We search 14 crystals of space group R3m for one whose minimum direct gap equals 0.49 eV within 0.06 eV. Each candidate requires a calculation with PBE, carried out in GPAW. The geometries entering these calculations come from an earlier relaxation with PBE+D3(BJ).

The candidates and their known mean atomic mass are as follows.

```
candidate,mean atomic mass (u)
InBiTeSe2,122
WS2,83
ZnSnSe2,86
BiSbTeSe2,123
Ga2TeSe,87
GaS,51
GaSe,74
GaInSeS,74
BiSbTe2Se,133
MoS2,53
WSeS,98
GaInSe2,86
MoSeS,69
ScInTeSe2,89
```

The choice is guided by earlier results for crystals of space group R3m, which show that those with a higher mean atomic mass mostly have a smaller minimum direct gap. The first candidate is MoS2, and its minimum direct gap comes out as 1.75 eV. Since the value lies above the target, WSeS follows, with its higher mean atomic mass of 98 u. It yields 1.81 eV. For WSeS, the value moved away from the target, contrary to the rule of thumb. Evidently the mean atomic mass does not decide the outcome alone, and the search goes on. Since the value lies above the target, BiSbTeSe2 follows, with its higher mean atomic mass of 123 u. It yields 0.34 eV. A linear estimate from the last two results suggests a mean atomic mass of about 120 u. The closest remaining candidate is InBiTeSe2, at 122 u, which yields 0.47 eV. This agrees with the target of 0.49 eV within the tolerance, which identifies the crystal sought after four runs.